Among crystals of space group P3m1, a crystal with a given minimum optical phonon frequency

Among 12 crystals of space group P3m1, the aim is to find one with a minimum optical phonon frequency of 56.2 cm⁻¹, within 1.0 cm⁻¹, by calculating the minimum optical phonon frequency with WC in SIESTA for one candidate after another.

Values of the bulk modulus for all candidates are available from earlier calculations and appear below.

```
candidate,bulk modulus (GPa)
CsHfTlF6,32.5
MgHgSe2,48.4
Mg2HgTe2Se,41.5
Ga2SbAs,57.6
B2SbAs,111.4
ZnHgTeSe,51.6
CdHgSeS,58.6
MgHgTe2,38.1
CuAsS2,91.1
Zn3CdSeS3,67.8
Zn2HgTe2Se,50.8
Al2SbAs,60.2
```

Among crystals of space group P3m1, a higher bulk modulus has mostly gone with a higher minimum optical phonon frequency in earlier results, and this guides the search.

For Mg2HgTe2Se, the first candidate, the result is 24.2 cm⁻¹. That is too low, so a crystal with a higher bulk modulus comes next: Zn3CdSeS3, whose bulk modulus is 67.8 GPa. It gives 29.3 cm⁻¹. The value falls short, so the choice falls on a higher bulk modulus: CuAsS2 (91.1 GPa) yields 56.6 cm⁻¹. Since this is within the tolerance of the target value, this crystal is the one that was looked for, found after three runs.